**Finding the pressure at which TaMo7 (C2/m) has the desired lattice parameter b**

Calculations with EAM, run in LAMMPS, are used to find the pressure that gives TaMo7 (C2/m) a lattice parameter b of 8.8707 Å within 0.0080 Å. Runs may be made at 0, 4, 8 and 16 GPa. No other settings are possible.

The initial run at 4 GPa gives a value of 8.9089 Å. The value obtained is too high. Physically, pressure usually shortens the lattice parameters. The search accordingly proceeds to 16 GPa, with a result of 8.7916 Å. Drawing a straight line through the last two results places the target at about 7.9 GPa. The run is made at 8 GPa, the nearest setting, and gives 8.8671 Å. The result lies within the tolerance of the target value, so the search is complete after three runs.